# Li2HfMoO6 (R3): matching a target volume per atom by varying the biaxial strain in the (0001) plane

The question was at which biaxial strain in the (0001) plane the volume per atom of Li2HfMoO6 (R3) reached 11.63 Å³, within 0.03 Å³. We answered it with PET-OMat-S calculations in UPET. We could run the calculations at -1.6, -0.8, 0, +0.8 and +1.6 % and at no other settings.

The search began at +1.6 %, which gave 11.91 Å³. The current value was too high. The next step followed from the fact that stretching a crystal usually gives it more volume. We chose 0 %. It gave 11.57 Å³. One result at 0 % was on one side and one at +1.6 % on the other. We ran at +0.8 %, between them, and got 11.73 Å³. We stopped here. The neighbours 0 % and +0.8 % gave results on either side of the target of 11.63 Å³, but both fell outside the tolerance. The closer was 0 %, at 11.57 Å³. Interpolating linearly between them gave roughly +0.30 %.